### A target minimum direct gap among crystals of space group R3m

Calculations with vdW-DF-C09 in SIESTA are used to find which of 12 crystals of space group R3m has a minimum direct gap of 2.04 eV, within 0.09 eV. They are made for one candidate at a time. The table below lists the mean nearest-neighbour distance of each candidate, as known from earlier calculations.

| candidate | mean nearest-neighbour distance (Å) |
|---|---|
| InSb3Se6 | 2.83 |
| MgSiN2 | 1.80 |
| SrHfO2 | 2.12 |
| InSb3S6 | 2.70 |
| LiSbSeO | 2.50 |
| InSbTeSe2 | 2.87 |
| Ge2Bi2Te4S | 2.93 |
| SiC | 1.90 |
| Al7As3P4 | 2.41 |
| Ga2In2AsP3 | 2.44 |
| GeS | 2.61 |
| ScBN2 | 1.71 |

In earlier results for crystals of space group R3m, the crystals whose mean nearest-neighbour distance is larger mostly have a minimum direct gap that is smaller. This trend guides the choice.

1. The first candidate is ScBN2, whose minimum direct gap comes out as 2.59 eV.
2. The result lies above the target. We therefore turn to a crystal with a larger mean nearest-neighbour distance, namely SiC (1.90 Å), and obtain 2.78 eV.
3. With SiC the value moved the wrong way. The mean nearest-neighbour distance guides the search, but it does not decide everything, and we carry on. To bring the value down, we move to a larger mean nearest-neighbour distance and take Al7As3P4, at 2.41 Å. The calculation gives 2.05 eV.

At 2.05 eV, Al7As3P4 meets the target of 2.04 eV, so the search is complete.